# Searching crystals that contain silicon for a set maximum zone-centre phonon frequency without LO shift

The task was to find, among 10 crystals that contain silicon, one whose maximum zone-centre phonon frequency without LO shift was 828.6 cm⁻¹ within 30.0 cm⁻¹. Candidates were calculated one at a time with PBEsol in VASP. Each candidate's mean nearest-neighbour distance, taken from earlier calculations, is given in the table.

| candidate | structure | mean nearest-neighbour distance (Å) |
|---|---|---|
| GaSiP | R3m | 2.32 |
| SiC | R-3m | 1.75 |
| LaRhSi3 | I4mm | 2.52 |
| WSi2O6 | C222 | 1.66 |
| TaPdSi | Pnma | 2.48 |
| Si3SnC4 | Cm | 1.92 |
| HfSi2O6 | C2 | 1.66 |
| InCdAgSiSe4 | I-4 | 2.62 |
| RuSi2 | fluorite | 2.44 |
| LiPtSi | half-Heusler | 2.46 |

The choice was guided by earlier results for crystals that contain silicon: a larger mean nearest-neighbour distance mostly went with a lower maximum zone-centre phonon frequency without LO shift. The maximum zone-centre phonon frequency without LO shift of RuSi2, the first candidate, was 267.9 cm⁻¹. Since the result was too low, we chose SiC, with a smaller mean nearest-neighbour distance of 1.75 Å. It gave 903.5 cm⁻¹. From a straight line through the two latest results, the target lay near a mean nearest-neighbour distance of 1.83 Å. We took Si3SnC4, at 1.92 Å, and obtained 827.5 cm⁻¹. This was the crystal being looked for, and the search ended there.